The task is to find, among 11 crystals that contain antimony, a crystal with an effective electron mass of 0.21 mₑ within 0.02 mₑ. We calculate one candidate after another with mBJ, using VASP. For the geometry, we rely on a prior relaxation with PBEsol. Earlier calculations give the minimum direct gap of each candidate, as listed below.

| candidate | structure | minimum direct gap (eV) |
|---|---|---|
| BiSbSe3 | Cc | 1.116 |
| In4SbAs2P | Pmm2 | 0.404 |
| AlGaInSb3 | P3m1 | 0.511 |
| TaSbO5 | P2/m | 2.562 |
| Al5GaSb4P2 | Cm | 1.102 |
| Al3GaSb4 | P3m1 | 1.054 |
| Al4SbAs3 | R3m | 1.448 |
| TaSbO5 | Cmcm | 3.631 |
| Li2TaSbO6 | R3 | 4.705 |
| AlSb | zinc blende | 2.219 |
| CaSb2O6 | P-31m | 4.813 |

Earlier results for crystals that contain antimony show that those with a larger minimum direct gap mostly have a larger effective electron mass. I use this to guide the choice. For the first candidate, Al5GaSb4P2, we obtain 0.34 mₑ. This is above the target, so we pick a crystal with a smaller minimum direct gap next: In4SbAs2P, with a minimum direct gap of 0.404 eV. It gives 0.05 mₑ. The last two results suggest, by a straight line, a minimum direct gap of about 0.789 eV for the target. Among the candidates left, Al3GaSb4 (1.054 eV) is nearest, and its result is 0.12 mₑ. The search toward the target of 0.21 mₑ ends without a match. Based on the results and the rule I follow, the minimum direct gap should lie between 1.054 eV and 1.102 eV, but none of the candidates I have not yet tried falls there. The closest value belongs to Al3GaSb4: 0.12 mₑ.